### Finding the pressure that gives PtS (P4_2/mmc) a chosen shear modulus

The question: at which pressure does the shear modulus of PtS (P4_2/mmc) reach 28.21 GPa, within 0.40 GPa? Calculations with PBEsol in Quantum ESPRESSO answer it. Only the settings 0, 2.5, 5, 7.5 and 10 GPa are open to us.

The starting point is 0 GPa. There the value is 33.79 GPa.

The first run used an extreme setting. Its value is too high. Only settings on one side remain. The next run uses 5 GPa. It gives 30.15 GPa.

Draw a straight line through the last two results. It meets the target near 7.7 GPa. We run the nearest setting, 7.5 GPa, and get 28.04 GPa.

The result is close enough to 28.21 GPa. The search is complete after three runs.